The following question is considered: at which biaxial strain in the (100) plane is a density of 4.74 g/cm³ obtained for MgTiCu2O4 (C2/m), within 0.01 g/cm³? It is answered by calculations with PET-MAD-S 1.6 in UPET 0.3.1. The settings open to calculation are restricted to 0, +1, +2 and +3 %.

The first run, at +2 %, gives 4.67 g/cm³. Because the current result is too low and stretching a crystal usually lowers its density, the search proceeds to 0 %. The value found there is 4.82 g/cm³.

If the last two runs are joined by a straight line, the target is reached at about +1.1 %. The nearest setting that can be used is +1 %, where the value is 4.74 g/cm³. With 4.74 g/cm³ at +1 %, the target is met, and no further runs are needed.